This search concerns Pd (fcc): which pressure brings its lattice parameter a to 3.9094 Å, within 0.0030 Å? Each run is a calculation with r2SCAN in the unnamed code. The available settings are limited to 0, 2, 4, 6 and 8 GPa, and no runs can be made at other values.

The search begins at 6 GPa, with a result of 3.8702 Å. The value obtained is too low. Physically, pressure usually shortens the lattice parameters. The search accordingly proceeds to 4 GPa, with a result of 3.8825 Å. By a linear estimate from the last two runs, the target lies near -0.4 GPa. The closest available setting, 0 GPa, gives 3.9092 Å. Since this is within the tolerance, the search is closed, having taken three runs in total.

For reference, the runs are collected in the following table in the order carried out.

```
pressure (GPa)   a (Å)
6               3.8702
4               3.8825
0               3.9092
```